Target electron affinity for LiCl (rock salt), varying the thickness of a film with (110) faces

Target: an electron affinity of 1.316 eV for LiCl (rock salt), within 0.010 eV, to be reached by adjusting the thickness of a film with (110) faces. Runs use HSE06@PBE in GPAW. Structures were relaxed beforehand with PBEsol. Runs are possible only at 5.4, 9, 12.6 and 16.1 Å.

The first run, at 12.6 Å, gives 1.280 eV. Too low, with no direction known from one run. Second run at 16.1 Å: 1.267 eV. The last step went the wrong way, so the next run is at 5.4 Å, on the other side. It gives 1.473 eV. The results at 5.4 Å and 12.6 Å bracket the target. A run at 9 Å, in between, gives 1.322 eV. Close enough to 1.316 eV, and the search stops here.